# LiAgF2 (I-42d): setting the electron affinity by thickness of a film with (110) faces

For LiAgF2 (I-42d), we search for the thickness of a film with (110) faces that gives an electron affinity of 4.20 eV, with a tolerance of 0.04 eV. The calculations use PBE in VASP. The available settings are 3.7, 5.5, 7.3 and 9.2 Å. Nothing in between can be computed.

At 3.7 Å, our first calculation gives 3.47 eV. The first run, at the outermost setting, gave a value that is too low. With that, the search can only move in one direction. Next comes 7.3 Å, with a result of 4.18 eV. The result lies within the tolerance, which completes the search.